**A search over biaxial strain in the (111) plane for a target mean nearest-neighbour distance of GaAs (zinc blende)**

The question here is which biaxial strain in the (111) plane gives GaAs (zinc blende) a mean nearest-neighbour distance of 2.3842 Å, within 0.0030 Å. We calculate the mean nearest-neighbour distance with PBEsol, using Quantum ESPRESSO. The calculations are possible at -4.5, -3, -1.5 and 0 % and at no other setting.

We begin with a run at -3 %, which gives 2.4065 Å.

The current value is too high, and stretching a crystal usually moves its atoms apart. The next setting is therefore -4.5 %. It returns 2.3861 Å.

The result falls within the tolerance, so no further run is needed.